### Search over thickness of a film with (11-20) faces for a target band gap in ZnO (wurtzite)

Goal: find the thickness of a film with (11-20) faces at which the band gap of ZnO (wurtzite) reaches 1.234 eV, within 0.020 eV. We run PBE calculations in GPAW. We can run the calculations only at 4.9, 6.6, 8.2 and 9.9 Å.

First run at 6.6 Å: 1.439 eV. The result lies above the target. To find out which way to go, we run at 4.9 Å and get 1.593 eV. We reverse direction and run at 9.9 Å, since the last step goes the wrong way. Result: 1.232 eV. The value is close enough to 1.234 eV, so the search closes after three runs.